Task: find which of 10 crystals of four elements has a maximum zone-centre phonon frequency without LO shift of 275.9 cm⁻¹, within 10.0 cm⁻¹. Maximum zone-centre phonon frequency without LO shift is calculated one candidate at a time with PET-OMAD-S in UPET. The volume per atom of each candidate is known from earlier calculations and is listed below.

| candidate | volume per atom (Å³) |
|---|---|
| In3SbAsP (P3m1) | 29.248 |
| GaAu2Si2B (P-6m2) | 16.093 |
| Nb3V2CN4 (Immm) | 9.844 |
| Zn2Cd6Se5S3 (R3m) | 20.299 |
| In2Ag2Te3S (C2) | 30.507 |
| Hf2NbC2N (I4mm) | 11.549 |
| LuZnAlC2 (P-4m2) | 13.830 |
| TiNbAl12W2 (Pmmm) | 15.178 |
| GaIn3AsN3 (Amm2) | 17.138 |
| NbWMoSi6 (Fmm2) | 13.676 |

The choice is guided by earlier results for crystals of four elements: where the volume per atom is larger, the maximum zone-centre phonon frequency without LO shift is mostly lower.

In3SbAsP is calculated first and gives 301.1 cm⁻¹. In2Ag2Te3S follows, chosen for its larger volume per atom of 30.507 Å³. Result: 278.0 cm⁻¹. With this result inside the tolerance, this crystal is the answer. The search ends.